### Determining the strain along [001] under uniaxial stress that yields a target volume per atom in Si3N4 (I-43d)

Calculations with PBE in VASP 6.6.1 are used to find the strain along [001] under uniaxial stress at which the volume per atom of Si3N4 (I-43d) matches 9.842 Å³, with a tolerance of 0.007 Å³. Runs were possible at -1.5, 0, +1.5 and +3 % only, and the discussion below is confined to these settings.

A first run is made at +1.5 %, yielding 9.800 Å³.

At +3 %, the calculation gives 9.841 Å³. This setting was selected because the preceding value was too low and because stretching a crystal usually gives it more volume. With this result, the target of 9.842 Å³ is met within the tolerance, and the search concludes after two runs.